Which of 9 films that contain oxygen has an electron affinity of 2.569 eV, within 0.100 eV? Each candidate is calculated in turn. The calculations use LDA in Quantum ESPRESSO 7.5. Relaxation of the structures was done first, with PBE.

The band gap of every candidate is known from earlier calculations. It is listed below.

```
candidate           crystal structure                     film  band gap (eV)
Li2CO3(001)                      C2/c                    5.8 Å           5.03
LiNbO3(11-20)                     R3c                   10.4 Å           3.09
MgZn3CdHgO6(10-10)                  –  10 Å, Hg at the surface           1.18
MgBeO2(11-20)                    P3m1                    4.5 Å           3.29
Al2O3(0001)                      R-3c                    6.6 Å           4.85
HfO2(010)                      P2_1/c                   10.4 Å           1.88
Si4SeO7(010)                        –   9 Å, Se at the surface           0.58
Zn3CdO4(10-10)                      –  11 Å, Cd at the surface           0.33
GaPO4(100)                        I-4                   10.0 Å           3.01
```

Earlier results for films that contain oxygen show a trend. Those with a larger band gap mostly have a smaller electron affinity. This guides the choice. The rule applies only to films that contain oxygen.

1. The first candidate is GaPO4(100). Its electron affinity comes out at 5.696 eV.
2. The result is too high. Next comes Li2CO3(001), with a larger band gap of 5.03 eV. Its value is 1.259 eV.
3. Drawn straight through the last two results, the line meets the target near 4.43 eV in band gap. Al2O3(0001) comes nearest of the rest, at 4.85 eV. The value is 2.429 eV.
4. This lies below the target. The search moves to a smaller band gap. The candidate is MgBeO2(11-20) (3.29 eV), and it gives 2.525 eV.

The match is found. The search ends here, after four runs.